Finding the pressure at which FeCo9 (P-6m2) reaches a given density

At which pressure does FeCo9 (P-6m2) have a density of 9.03 g/cm³, within 0.01 g/cm³? The calculations below, done with MACE-MPA-0 in MACE 0.3.16, answer this. Runs are possible only at 0, 1.5, 3, 4.5 and 6 GPa.

Run one, at 0 GPa: 8.82 g/cm³. The value so far is too low. Since pressure raises the density, the next run was 1.5 GPa, which gave 8.89 g/cm³. The linear estimate from the last two runs is about 4.5 GPa. The closest setting available is 4.5 GPa, giving 9.03 g/cm³. This meets the target of 9.03 g/cm³ within the tolerance, and the search stops after three runs.